**Strain along [0001] under uniaxial stress as a control on the uniaxial stress of Si3C (P3m1)**

For Si3C (P3m1), the question is which strain along [0001] under uniaxial stress yields a uniaxial stress of 3.994 GPa within 0.500 GPa. Calculations with PBE, carried out in SIESTA, provide the answer. It should be kept in mind that the calculations were restricted to -2.4, -1.2, +1.2 and +2.4 %.

The search opens with a run at -1.2 %, which gives -3.270 GPa.

The current value is too low, and the physics offers a clear guide here: more stretching needs more tensile stress. Following this, the search turns to +2.4 %, where the value is 5.670 GPa.

A linear estimate from the last two results places the target near +1.7 %. We therefore run at +1.2 %, the closest available setting, and obtain 3.001 GPa.

Between the adjacent settings +1.2 % and +2.4 %, the results enclose the target of 3.994 GPa, but each lies outside the tolerance, so no setting qualifies. The closest result, 3.001 GPa, comes from +1.2 %. A linear estimate puts the crossing at about +1.6 %.